At which biaxial strain in the (001) plane does the density of BaSrSi4 (I-4m2) hit 3.965 g/cm³, within 0.009 g/cm³? We find out by running PET-OMAD-S calculations in UPET. For this study, runs are limited to -1.5, -0.75, 0, +0.75 and +1.5 %, with nothing in between.

At -0.75 %, the first result is 4.037 g/cm³. So far the result is too high. We know that stretching a crystal usually lowers its density, so that points to 0 % as the next setting. It gives 3.987 g/cm³. Right direction, not enough distance. The next run is further on, at +0.75 %, and gives 3.940 g/cm³. No setting hits the target. The target of 3.965 g/cm³ falls between the results for 0 % and +0.75 %, but neither lands within the tolerance. The closest is 0 %, at 3.987 g/cm³. A straight line between the two puts the target at roughly +0.35 %.